# Identification of a crystal with a specified density among crystals of space group R-3m

The density of 12 crystals of space group R-3m is computed candidate by candidate at the vdW-DF-cx level in SIESTA until a value of 5.44 g/cm³ within 0.20 g/cm³ is obtained. The candidates are listed below together with their known mean atomic masses.

```
candidate  mean atomic mass (u)
HfSe2                    112.14
Cu                        63.55
ZrNCl                     46.89
ScInN2                    46.95
GaInAs2                   83.60
Pb2SeS                   131.36
GaInSb2                  107.02
SnTe2                    124.64
MnTe                      91.27
GaInBi2                  150.63
CdCl2                     61.10
GaInP2                    61.62
```

Earlier results for crystals of space group R-3m show that a higher mean atomic mass mostly goes with a higher density, and this trend is used to guide the choice of candidates. HfSe2 is calculated first and gives 7.44 g/cm³. The result lies above the target, and the next candidate is therefore GaInP2, whose mean atomic mass is lower at 61.62 u. A value of 5.35 g/cm³ is obtained. This result is within the tolerance, so this crystal was identified as the one sought.